### Locating a target maximum zone-centre phonon frequency without LO shift among crystals of two elements

To identify which of 13 crystals of two elements reaches a maximum zone-centre phonon frequency without LO shift of 510 cm⁻¹, within 10 cm⁻¹, the candidates are calculated in turn with PBEsol in VASP.

The table below lists the volume per atom of the candidates as known from earlier calculations.

| candidate | structure | volume per atom (Å³) |
|---|---|---|
| Re2Pb | I4/mmm | 18.15 |
| RuSe2 | Pa-3 | 17.28 |
| NbMo3 | R-3m | 15.80 |
| AgPt | P-3m1 | 15.65 |
| AgBr | rock salt | 22.82 |
| GeO2 | fluorite | 9.08 |
| Ag6Au | R-3 | 16.68 |
| AlMo3 | Fm-3m | 15.08 |
| ZnF2 | P4_2/mnm | 11.66 |
| NaAg2 | cubic Laves | 20.14 |
| Ni3Pb | Cu3Au type | 13.18 |
| ZnTe | wurtzite | 27.95 |
| CuMo | P4/nmm | 13.67 |

The choice is guided by earlier results for crystals of two elements, in which those with a larger volume per atom mostly have a lower maximum zone-centre phonon frequency without LO shift. NbMo3 is calculated first and yields 272 cm⁻¹. The value lies below the target. The next candidate, GeO2, has a smaller volume per atom (9.08 Å³) and yields 538 cm⁻¹. A volume per atom of about 9.79 Å³ is estimated for the target by a straight line through the last two points. ZnF2, with 11.66 Å³, comes nearest and yields 506 cm⁻¹. With this result, the search is concluded. This crystal meets the target.